## Finding the strain along [001] under uniaxial stress that gives ZrHfTi2O8 (Pm) a chosen volume per atom

Our target is a volume per atom of 19.226 Å³ for ZrHfTi2O8 (Pm), with a tolerance of 0.006 Å³. The setting we vary is the strain along [001] under uniaxial stress, and each run uses MACE-MPA-0+D3(BJ) in MACE. Runs are limited to -2, -1, 0, +1 and +2 %, and no other setting can be chosen.

A first run at 0 % yields 19.198 Å³. The next run uses +2 %. It was chosen because the value so far is too low and because stretching a crystal usually gives it more volume. The result is 19.250 Å³. The linear estimate from the last two runs is about +1.1 %, so the next run is at +1 %, the nearest available setting. It gives 19.226 Å³. The result is within the tolerance, which ends the search.

The table below lists every run described above, in the order in which it was made.

```
strain (%),volume per atom (Å³)
0,19.198
2,19.250
1,19.226
```